### A survey of crystals of space group I-4 for a chosen formation energy

We seek, among 11 crystals of space group I-4, a crystal whose formation energy equals -2.753 eV/atom to within 0.060 eV/atom, calculating the formation energy of each candidate in turn with Quantum ESPRESSO 7.5 using PBEsol. As a starting point, the volume per atom of every candidate is available from earlier calculations, and these values are given in the following table.

```
candidate   volume per atom (Å³)
WMoPb2O8                  14.714
ZnIn2S4                   23.342
AlCuHg2Se4                24.762
Al2Ga5InP8                20.753
MgAl2GeN4                 11.063
AlInCu2Se4                22.613
SrCaAu4O8                 13.351
Cu2ZnSnSe4                22.631
HfV2SiO8                   9.411
ZnCu2SnO4                 12.751
ZnIn2Se4                  26.372
```

Earlier results for crystals of space group I-4 show that those with a larger volume per atom mostly have a higher formation energy, and this trend guided the choice of candidates. AlCuHg2Se4 is taken as the first candidate and yields -0.395 eV/atom. The value lies above the target, which points to a candidate whose volume per atom is smaller. For HfV2SiO8, with 9.411 Å³, the result is -2.712 eV/atom. The crystal thus satisfies the requirement, and the search concluded after two runs.